The question to be answered is which of 10 crystals of three elements has an elastic constant C12 of 130.14 GPa, within 5.00 GPa. The elastic constant C12 is calculated for one candidate at a time with PET-OMat-S in UPET 0.3.1.

The mean nearest-neighbour distance of each candidate is known from earlier calculations and is listed in the table below.

```
candidate          mean nearest-neighbour distance (Å)
NiCu4Ag2 (I4mm)                                  2.539
Mn3Zn2Tl (P4/mmm)                                2.689
LiLaNi (P-62m)                                   2.791
MnIn2Ni (P4/mmm)                                 2.760
TiMo3N4 (Pm-3m)                                  2.156
TiAl2Co2 (I4/mmm)                                2.535
CoNiCu (P3m1)                                    2.465
CrMoN2 (P4/mmm)                                  2.094
Si5PbC6 (P3m1)                                   1.912
Al6GaSb7 (I-4m2)                                 2.696
```

The selection is guided by earlier results for crystals of three elements, in which a larger mean nearest-neighbour distance mostly accompanies a lower elastic constant C12.

The first candidate is TiMo3N4, and its elastic constant C12 is found to be 141.71 GPa. Since the result exceeds the target, the next candidate should have a larger mean nearest-neighbour distance. CoNiCu is chosen (2.465 Å), and 129.03 GPa is obtained. The search is concluded here, as this crystal gives the required value.